We have 12 crystals that contain titanium and want the one whose bulk modulus is 169 GPa, within 5 GPa. Each candidate gets its own PBEsol calculation in the unnamed code, one after another.

The earlier calculations give us the volume per atom of every candidate, as the table shows:

```
candidate         structure  volume per atom (Å³)
TiAl3                I4/mmm                  15.6
TiW                    Cmmm                  15.6
Ti3InN                Pm-3m                  14.3
PbTiO3     cubic perovskite                  12.0
Ti3Al                 P-6m2                  16.6
TiS                    R-3m                  14.6
TiAl2                  Cmmm                  15.5
Ti2GeC             P6_3/mmc                  13.0
Ti4AlN3            P6_3/mmc                  11.1
TiOs              CsCl type                  14.3
Ti2Ag                I4/mmm                  16.6
TiRu              CsCl type                  14.2
```

So, going by earlier results for crystals that contain titanium, a larger volume per atom mostly means a lower bulk modulus, and that is how the candidate is chosen.

The first calculation is for TiRu, and the result is 235 GPa. The result is too high, so a crystal with a larger volume per atom comes next: Ti3Al, with a volume per atom of 16.6 Å³. It gives 116 GPa. Following a straight line through the last two results lands at a volume per atom near 15.5 Å³. TiAl2, at 15.5 Å³, is the nearest remaining match, and it gives 115 GPa. That went the wrong way: TiAl2 takes us further from the target, which shows the volume per atom alone doesn't decide it. We keep going. Since that is too low, Ti3InN, with a smaller volume per atom of 14.3 Å³, is next. Result: 168 GPa. This is the one we wanted, and the search ends after four runs.